This search looks for the strain along [001] under uniaxial stress that gives NaSr2SiI (P4mm) a uniaxial stress of −0.33 GPa. The tolerance is 0.06 GPa. Each run uses PBEsol in SIESTA. The search is limited to -2, -1, +1 and +2 %. Runs cannot be made at any other setting.

The opening run uses +2 %. It yields 0.53 GPa. So far the result is too high. Since more stretching needs more tensile stress, the search moves to +1 %. That run gives 0.28 GPa. A linear estimate from the last two runs points to about −1.4 %. The closest setting that can be used is −1 %. The result there is −0.30 GPa. That is close enough to −0.33 GPa. No further runs are needed.